**Which of the films that contain fluorine has the wanted ionisation energy**

To find which of 11 films that contain fluorine comes within 0.1 eV of an ionisation energy of 4.4 eV, I ran LDA in GPAW 26.7.0 for one candidate at a time. These values rest on structures relaxed with PBE.

Below is the band gap of each candidate, taken from earlier calculations.

```
candidate        crystal structure                     film  band gap (eV)
SrCa2F6(110)                     –   10 Å, F at the surface           6.36
NaInF4(11-20)                 R-3m                    7.8 Å           3.92
SrPbF4(11-20)                 R-3m                    8.4 Å           4.74
KYF4(11-20)                      –    8 Å, K at the surface           6.31
KAlF4(100)                   I-4m2                    7.3 Å           6.20
SnF2(001)                 P4_12_12                   10.6 Å           3.12
Al4As3F3(010)                   Cm                    7.9 Å           1.76
PbF2(111)                 fluorite                   13.8 Å           3.95
SrCa2Br2F4(110)                  –  10 Å, Br at the surface           3.89
BaClF(100)                  P4/nmm                    8.9 Å           5.06
YTeF(100)                   P4/nmm                    6.1 Å           1.24
```

For films that contain fluorine, earlier results show a higher ionisation energy mostly in those with a larger band gap. The search follows this. I started with KAlF4(100). Its ionisation energy comes out as 9.4 eV. That is too high, so the next candidate has a smaller band gap: YTeF(100), at 1.24 eV. It gives 4.4 eV. This is the crystal I was looking for, so the search ends here.